## Finding the share of Ge replaced by Si that gives ZnGeCS (P3m1) the wanted density

Here we search for the share of Ge replaced by Si at which the density of ZnGeCS (P3m1) equals 5.05 g/cm³ to within 0.05 g/cm³, using PBEsol in VASP 6.6.1. The workflow supports runs at 0, 33.3, 66.7 and 100 % and at no other settings.

The starting point is 66.7 %, with a result of 4.46 g/cm³.

We are below the target but do not yet know which way to go, so we also run at 0 %. That gives 5.05 g/cm³.

This meets the target of 5.05 g/cm³ within the tolerance, so no further runs are needed.